Calculations with PBEsol in VASP determine at which biaxial strain in the (0001) plane the volume per atom of Na2MgSn (P6_3/mmc) reaches 26.789 Å³ within 0.100 Å³. Calculations are available only at -3, -1.5, 0, +1.5 and +3 %.

At 0 %, the first run yields 27.164 Å³. As stretching a crystal usually gives it more volume and the result so far is too high, the search moves to −1.5 %, giving 26.487 Å³. Neither −1.5 % nor 0 %, which are neighbours among the available settings, gives a result within tolerance, although the target 26.789 Å³ lies between their results. Of the two, −1.5 % is closer, with 26.487 Å³. A linear estimate places the target at about −0.8 %.